Setting the share of Sr replaced by Ba to hit a target electronic permittivity for SrS (rock salt)

To find the share of Sr replaced by Ba that gives SrS (rock salt) an electronic permittivity of 4.785 (within 0.008), I ran VASP with PBE at several settings. The calculations can only be done at 0, 25, 75 and 100 %, so those are the values to pick from.

I began with a run at 100 %. It came out at 4.808. The first run used a setting at one end of the range, and its value was too high. So only settings on one side are left. Next I tried 25 %. It gives 4.703. A straight line through the two latest results hits the target near 84 %. The nearest setting is 75 %, and there the result was 4.781. This lies within the tolerance of the target. The search took three runs.